MgCdSn2O6 (Pmn2_1): adjusting biaxial strain in the (001) plane to reach a chosen in-plane stress

Goal: find the biaxial strain in the (001) plane at which the in-plane stress of MgCdSn2O6 (Pmn2_1) reaches −4.697 GPa, within 0.400 GPa. We run MACE-MPA-0 calculations in MACE. We can run the calculations only at -1.5, -0.75, +0.75 and +1.5 %.

Starting point +1.5 %. Result: 3.880 GPa. The value so far is too high. Since more stretching needs more tensile stress, the next run moves to −0.75 %, which gives −2.217 GPa. From the last two runs a straight line gives roughly −1.67 %. We take −1.5 % as the nearest setting. Result: −4.598 GPa. The result falls within the tolerance, and the search ends.